### Picking from crystals of three elements a crystal with the right effective hole mass

The question was which of 9 crystals of three elements has an effective hole mass of 0.18 mₑ, to within 0.03 mₑ. I calculated the effective hole mass for one candidate at a time with PBE+rVV10L in VASP 6.6.1. For the geometries, I used structures that had been relaxed with PBE beforehand.

The candidates' band gaps, from calculations done earlier, are set out in this table:

| candidate | structure | band gap (eV) |
|---|---|---|
| ZnCdTe2 | R3m | 0.58 |
| ScNbO4 | Cmmm | 2.04 |
| Sc3In2N5 | R-3m | 1.18 |
| Si3SnC4 | P-43m | 1.71 |
| Cd6SeS5 | P3m1 | 0.64 |
| YAlO3 | cubic perovskite | 2.82 |
| Ga5InP6 | Cm | 1.08 |
| Cd2SeS | P-4m2 | 0.65 |
| Mn2AsCl | P-6m2 | 0.60 |

Within crystals of three elements, earlier results point to a larger effective hole mass for those with a larger band gap in most cases, so I used that as a guide. For Si3SnC4, the first candidate, the effective hole mass came out as 0.60 mₑ. With the result too high, I turned to Sc3In2N5, which has a smaller band gap (1.18 eV), and obtained 0.41 mₑ. Being above the target, this pointed towards a smaller band gap, so I took Ga5InP6 next, with a band gap of 1.08 eV, and got 0.19 mₑ. So this is the crystal in question, and the search ended after three runs.